Out of 9 crystals of space group Pmm2 that contain nickel, we look for one with a net spin moment per atom of 1.168 μB, within 0.020 μB, and compute the net spin moment per atom one candidate at a time with revPBE in FLEUR. We take the crystal structures as relaxed beforehand with PBEsol, and compute everything here on top of them.

Here is the density of states near the Fermi level for each candidate, taken from earlier calculations.

```
candidate	DOS within 0.2 eV of the Fermi level (states/eV per atom)
MnFeNi3Pd3	0.69
MnFeNi6	0.96
MnFeCoNi5	0.74
MnNi6Pt	1.33
Ni6PdPt	1.80
MnCoNi6	1.14
MnFeNi3Pt3	0.66
MnCoNi5Os	1.16
FeNi6Pt	1.24
```

For crystals of space group Pmm2 that contain nickel, earlier results tell us something useful: when the density of states near the Fermi level is higher, the net spin moment per atom is mostly smaller. So we let the density of states near the Fermi level steer the search. We start with MnFeNi3Pd3, and its net spin moment per atom comes out at 1.204 μB. Since we're above the target, we try MnFeNi6, with its higher density of states near the Fermi level of 0.96 states/eV per atom. It gives 1.170 μB. So this is the crystal we are looking for, and we stop after two runs.